Target: a Debye temperature of 579.54 K, within 10.00 K. Candidates: 8 crystals of three elements. Method: PET-OMAD-S in UPET 0.3.1, one candidate per run. The table lists the volume per atom of every candidate, taken from earlier calculations.

| candidate | structure | volume per atom (Å³) |
|---|---|---|
| Nb6AlPt | Pm-3 | 16.937 |
| TaWMo3 | Cm | 15.814 |
| MgHg2Te3 | I-4m2 | 34.174 |
| LiCoSe2 | R-3m | 16.170 |
| HfNb3Si4 | Pm | 15.508 |
| ScGaN2 | R-3m | 10.279 |
| Al2CoOs | P4/mmm | 12.471 |
| Ta4Nb2N3 | C2/m | 13.136 |

Previous results on crystals of three elements indicate that the Debye temperature is mostly lower when the volume per atom is larger. This trend directs the search.

Run 1: Nb6AlPt, with a Debye temperature of 335.30 K.

Too low. A crystal with a smaller volume per atom is chosen, ScGaN2 (10.279 Å³), and gives 629.47 K.

By a linear estimate, the target corresponds to a volume per atom of about 11.409 Å³. Among the remaining crystals, Al2CoOs at 12.471 Å³ is closest. It gives 489.83 K.

Outcome: no crystal found. Taken together, the results and the search rule put the expected volume per atom between 10.279 Å³ and 12.471 Å³. None of the candidates not yet computed falls in this interval. Closest value obtained: 629.47 K, for ScGaN2.